The task was to find a crystal with a Debye temperature of 496.40 K, within 20.00 K, among 11 crystals of space group I4mm. Calculations used PBEsol in VASP 6.6.1, one crystal after another.

Each candidate came with a known mean atomic mass, shown below.

```
candidate    mean atomic mass (u)
Zr2NbCN2                    52.56
AlCoAg                      64.59
YZnPt                      116.46
ZrIrSi3                     73.54
Ti2NbCN2                    38.11
BaSr2CaSb2O                 87.45
LaScInN3                    56.78
Hf2NbCN2                    81.65
K4Mg4SbP3                   39.02
Cs2AgBiI5Br                129.71
Ti2SnPbO6                   51.76
```

The choice followed earlier results for crystals of space group I4mm. In these, the Debye temperature was mostly lower where the mean atomic mass was higher.

Cs2AgBiI5Br was calculated first. The Debye temperature was 124.38 K.

The result was below the target. We chose Hf2NbCN2, whose mean atomic mass was lower at 81.65 u. It gave 570.23 K.

From the last two results, a straight line pointed to a mean atomic mass near 89.61 u. We took BaSr2CaSb2O, whose mean atomic mass was 87.45 u. It gave 235.08 K.

The search ended without a match. The results so far and the search rule put the wanted mean atomic mass between 81.65 u and 87.45 u. No untried candidate lay in that range. The closest result was that of Hf2NbCN2, at 570.23 K.